Crystals that contain aluminium screened for a given Young's modulus

We searched 12 crystals that contain aluminium for one with a Young's modulus of 79 GPa, within 6 GPa, calculating the Young's modulus of each candidate in turn with SevenNet-0 in SevenNet. Before the search began, we collected the volume per atom of each candidate from earlier calculations, as shown in the table.

```
candidate          volume per atom (Å³)
Al5CoCu3 (P2/m)                  15.463
AlCo2W (P4/mmm)                  12.609
Al3In5O12 (P1)                   10.942
Al2GaBSb4 (P3m1)                 26.760
AlCo (P2_13)                     12.118
Al6AsP5 (R3)                     21.262
AlFe (CsCl type)                 11.827
AlGaInSb3 (P3m1)                 32.203
Al3InSb2P2 (R3m)                 26.836
AlIn3O6 (R32)                    12.060
AlGaAg2O4 (Pc)                   13.676
Zr10Al3P3 (P-62m)                19.759
```

The choice of the next candidate followed earlier results for crystals that contain aluminium, in which a larger volume per atom was mostly accompanied by a lower Young's modulus.

First, AlCo2W was calculated, giving a Young's modulus of 144 GPa. Since the value was too high, the next candidate had a larger volume per atom. This was Zr10Al3P3, with a volume per atom of 19.759 Å³, and it gave 80 GPa. With this result close enough to 79 GPa, the search among the crystals was complete.